### AlGa3O6 (R3): steering its transverse speed of sound with the share of Ga replaced by In

We look for the share of Ga replaced by In that gives AlGa3O6 (R3) a transverse speed of sound of 3.66 km/s, within 0.04 km/s, using PBEsol calculations in the unnamed code. The available runs cover 0, 33.3, 66.7 and 100 % and nothing in between.

The search opens at 0 %, where the result is 4.27 km/s. An extreme setting was tried first, and the result was too high. The settings on the far side of it do not exist, so the search turns to 33.3 %. This run gives 3.89 km/s.

Treating the change between the last two runs as linear, we expect the target near 53 %. The run at 66.7 %, the nearest available, gives 3.63 km/s. With the target reached within the tolerance, no further runs are needed. In total the search took three runs.